The task: find the strain along [1-100] under uniaxial stress at which Ti2MoCN2 (P-3m1) has a mean nearest-neighbour distance of 2.0994 Å, within 0.0005 Å. We use MACE-MPA-0 in MACE for each run. Pick from 0, +0.8, +1.6 and +2.4 %. Those are the only settings we can run.

Our first setting is 0 %. It gives 2.1246 Å. The first run sat at one end of the settings, and the value was too high. There is nowhere to go but the other way. So the next run uses +0.8 %, which gives 2.1028 Å. We moved in the right direction but fell short. So we go on to +2.4 %. It gives 2.0997 Å. Good, that is within the tolerance. No more runs are needed.